The question is which thickness of a film with (110) faces brings the density of states near the Fermi level of NaBi (P4/mmm) to 0.479 states/eV per atom, within 0.010 states/eV per atom. Calculations with PBEsol in SIESTA 5.4.2 answer it. The set of possible settings is limited to 4.8, 9.6, 14.4 and 19.2 Å.

At 4.8 Å, the first result is 0.298 states/eV per atom. The first setting lay at the edge of the range. The resulting value was too low. The search could only continue in one direction. It continued with 9.6 Å. The value there is 0.394 states/eV per atom. Right direction, too small a step. The next setting is 19.2 Å. It yields 0.527 states/eV per atom. One result is above the target, the other below: at 9.6 Å and 19.2 Å. The next run, at 14.4 Å, lies between them. It yields 0.482 states/eV per atom. This is within the tolerance. The search ends.